Adjustment of pressure to reach a specified mean nearest-neighbour distance for Hf4Co7Ge6 (Im-3m)

A target mean nearest-neighbour distance of 2.4567 Å for Hf4Co7Ge6 (Im-3m), within 0.0020 Å, is approached by varying the pressure, with each run computed using PET-OMAD-S in UPET 0.3.1. Runs could be performed at 0, 2.5, 5 and 7.5 GPa only.

At 0 GPa, a value of 2.4803 Å is obtained. The current value was too high. Given that pressure usually brings the atoms closer together, a run at 5 GPa was carried out, and 2.4612 Å was found.

Proceeding further in the same direction, a calculation at 7.5 GPa is performed and gives 2.4524 Å. No setting meets the tolerance. The neighbouring settings 5 GPa and 7.5 GPa give results either side of the target of 2.4567 Å, but neither lies close enough. The nearer is 7.5 GPa, with 2.4524 Å, and a straight line between the two results reaches 2.4567 Å at about 6.3 GPa.